Among 8 crystals of space group I422, we look for one whose shear modulus comes to 13.4 GPa within 0.2 GPa, calculating the shear modulus with PBEsol in VASP 6.6.1 for one candidate after another. Earlier calculations provide the mean nearest-neighbour distance for every candidate, as collected below.

| candidate | mean nearest-neighbour distance (Å) |
|---|---|
| Al2PbTe4 | 2.75 |
| Ta4NiPt | 2.61 |
| SrAl2Te4 | 2.75 |
| BaAl2Te4 | 2.77 |
| KNaAl2Te4 | 2.84 |
| NaAgAu2F8 | 2.03 |
| InTlAg2I4 | 3.00 |
| NaGa2TlTe4 | 2.84 |

Earlier results for crystals of space group I422 show that those with a larger mean nearest-neighbour distance mostly have a lower shear modulus. This guides the choice among the candidates.

A first calculation, for InTlAg2I4, gives 9.1 GPa. The value is below the target, and the next candidate is therefore KNaAl2Te4, whose mean nearest-neighbour distance of 2.84 Å is smaller. Its result is 13.5 GPa. This is the crystal that was sought, and the search ends here.